The aim was to find the share of Sn replaced by Hf at which the effective electron mass of Si2GeSn3N8 (Pm) reached 0.301 mₑ, within 0.008 mₑ. This was determined by calculations with PBEsol in VASP 6.6.1. Only the settings 0, 33.3, 66.7 and 100 % were accessible to the calculations.

The initial setting was 100 %, for which 0.396 mₑ was obtained. Because the opening run sat at an extreme of the range and its result exceeded the target, the search continued from the one side left open. Setting 33.3 % was tried next and yielded 0.302 mₑ. As this was within the tolerance, the search stopped at that point.